# Search over the biaxial strain in its plane for a target mean nearest-neighbour distance in WMoTe4 (single layer)

The target is a mean nearest-neighbour distance of 2.727 Å ± 0.001 Å for WMoTe4 (single layer). The biaxial strain in its plane is varied and each setting is evaluated with PBEsol in Quantum ESPRESSO. Calculations are available only at the following settings: 0, +0.5, +1 and +2 %.

Starting at 0 %, the calculation returns 2.714 Å. The current value is too low. Since stretching a crystal usually moves its atoms apart, the next run uses +0.5 % and gives 2.717 Å. Taking the last two results as linear gives about +2.17 % for the target. The nearest available setting is +2 %, with 2.727 Å. The target is met at +2 % with 2.727 Å, after three runs in total.